We look for a crystal with a band gap of 0.829 eV, within 0.200 eV, among 11 crystals of space group P3m1, calculating one candidate after another with HSE06@PBE in GPAW. Before any of these values were calculated, the structures were relaxed using r2SCAN.

The mean atomic mass of each candidate is already known, and is listed below.

```json
[
  {"candidate": "MgCd7Se2S6", "mean atomic mass (u)": 73},
  {"candidate": "ZrSi7C8", "mean atomic mass (u)": 24},
  {"candidate": "AlGaAsP", "mean atomic mass (u)": 51},
  {"candidate": "Zn2Cd2SeS3", "mean atomic mass (u)": 66},
  {"candidate": "Al5GaN6", "mean atomic mass (u)": 24},
  {"candidate": "Al2In3BN6", "mean atomic mass (u)": 41},
  {"candidate": "Al5In3Sb8", "mean atomic mass (u)": 91},
  {"candidate": "AlIn2As3", "mean atomic mass (u)": 80},
  {"candidate": "AlGaInP3", "mean atomic mass (u)": 51},
  {"candidate": "Al3In5N8", "mean atomic mass (u)": 48},
  {"candidate": "Si3GeO8", "mean atomic mass (u)": 24}
]
```

The choice is guided by what earlier results show for crystals of space group P3m1: those with a higher mean atomic mass mostly have a smaller band gap. The first candidate is Si3GeO8, with a band gap of 6.710 eV. That is too high, so the next candidate should have a higher mean atomic mass: Al5In3Sb8, with 91 u. It gives 0.879 eV. With that result, the search has found its crystal, after two runs.